# The strain along [0001] under uniaxial stress at which Mg2SnF6 (P-62m) reaches a target uniaxial stress

The question is which strain along [0001] under uniaxial stress gives Mg2SnF6 (P-62m) a uniaxial stress of 0.35 GPa, within 0.08 GPa. It is answered by calculations with PET-OMat-S, carried out in UPET 0.3.1. Calculations are available only at the following settings: -1, -0.5, +0.5 and +1 %.

At +1 %, the first run yields 0.78 GPa. It is known that more stretching needs more tensile stress. With the current value too high, the next run therefore uses -0.5 % and returns -0.40 GPa. A linear estimate from the last two runs puts the target at about +0.45 %. The closest setting available is +0.5 %, and it gives 0.39 GPa. This is within the tolerance, and the search ends after three runs.